Among 11 crystals that contain nitrogen, a crystal with a band gap of 2.45 eV, within 0.10 eV, was sought. Candidates were calculated one after another with PBEsol+D3(BJ) in VASP. Structural relaxation had been carried out earlier with a different method, PBE.

Each candidate was listed with its mean atomic mass, which was known beforehand.

| candidate | structure | mean atomic mass (u) |
|---|---|---|
| GaAlN2 | P3m1 | 31 |
| Al2InP2N | P3m1 | 41 |
| La2PN | R-3m | 81 |
| In4SbAsN2 | Pmm2 | 85 |
| AlN | zinc blende | 20 |
| Si3N4 | Fd-3m | 20 |
| Al3BN4 | P-43m | 18 |
| Si3N4 | P6_3/m | 20 |
| AlB3N4 | P-43m | 14 |
| InAlN2 | P3m1 | 42 |
| In4SbAs2N | Pm | 93 |

In earlier results for crystals that contain nitrogen, those with a higher mean atomic mass had mostly shown a smaller band gap. The candidates were selected on this basis.

1. The first candidate, La2PN, gave a band gap of 0.00 eV.
2. This was too low, so a crystal with a lower mean atomic mass came next: Al2InP2N, with 41 u. It gave 0.00 eV.
3. A result that low called for a lower mean atomic mass. The next candidate, AlB3N4, with a mean atomic mass of 14 u, gave 3.43 eV.
4. This was too high, so a crystal with a higher mean atomic mass came next: GaAlN2, with 31 u. It gave 2.39 eV.

This crystal met the tolerance, and the search stopped after four runs.